Setting the volume per atom of Zr3O (R-3c) by varying the strain along [11-20] under uniaxial stress

We search for the strain along [11-20] under uniaxial stress that sets the volume per atom of Zr3O (R-3c) to 17.49 Å³ within 0.01 Å³. Each run uses PBEsol in the unnamed plane-wave code. Calculations are available only at 0, +0.75, +1.5 and +2.25 %.

We start at +0.75 %. This gives 17.47 Å³. The current result is too low. It is known that stretching a crystal usually gives it more volume. This points to +2.25 %, which yields 17.56 Å³. The results at +0.75 % and +2.25 % bracket the target. The next run uses +1.5 %, between the two. This yields 17.52 Å³. Between +0.75 % and +1.5 %, two neighbouring settings, the result passes the target of 17.49 Å³. Both results lie outside the tolerance. With 17.47 Å³, +0.75 % is the closer of the two. The target would be reached at roughly +1.05 % on a straight line.